### Y2Br3N (Ibam): reaching a target density by varying the pressure

Target: a density of 5.02 g/cm³ for Y2Br3N (Ibam), within 0.02 g/cm³. The pressure is varied. Runs use r2SCAN in VASP. Runs are available only at 0, 1.5, 3 and 4.5 GPa.

At 0 GPa, the first run gives 4.89 g/cm³. Current value: too low. It is known that pressure raises the density. That points to 3 GPa, which gives 5.14 g/cm³. The last two runs, joined by a straight line, point to about 1.6 GPa. The closest available setting is 1.5 GPa, which gives 5.02 g/cm³. This is within the tolerance. The search ends.